### Finding the biaxial strain in the (010) plane that gives MnZnS2 (Cm) its wanted in-plane stress

For MnZnS2 (Cm), we search for the biaxial strain in the (010) plane that brings the in-plane stress to 1.149 GPa, within 0.200 GPa. Each run uses PBEsol in SIESTA. The available runs use -2, -1, +1 and +2 %, and nothing lies in between.

The first run, at +2 %, gives 2.214 GPa. At this point the value is too high. The next run uses -1 %, because more stretching needs more tensile stress, and it gives -1.124 GPa. A straight line through the last two runs reaches the target at about +1.0 %. The nearest available setting is +1 %, and it gives 1.069 GPa. The search ends here, since the result matches 1.149 GPa within the tolerance.